# Selecting among crystals of space group Imm2 by effective electron mass

The aim is to find, among 9 crystals of space group Imm2, one whose effective electron mass equals 0.168 mₑ within 0.020 mₑ. Candidates are calculated one at a time with r2SCAN, using VASP.

Earlier calculations give the band gap for every candidate, as listed in the following table.

| candidate | band gap (eV) |
|---|---|
| Mg5TeSeS3 | 2.4 |
| La2Sc2Ga2InN7 | 0.9 |
| MgCd2Te2S | 1.5 |
| Zn2BeSe2S | 2.6 |
| Cd4HgSe5 | 0.6 |
| Cd3TeSeS | 0.9 |
| Cd2HgSeS2 | 0.7 |
| ZrSi2GeO8 | 3.4 |
| Al2GaSb3 | 1.1 |

Among crystals of space group Imm2, a larger band gap mostly goes with a larger effective electron mass, according to earlier results. The search uses this trend. As the first candidate, Mg5TeSeS3 has an effective electron mass of 0.275 mₑ. The value is too high. We therefore turn to MgCd2Te2S, whose band gap is smaller at 1.5 eV, and obtain 0.153 mₑ. It is the crystal that was looked for, and the search ends here.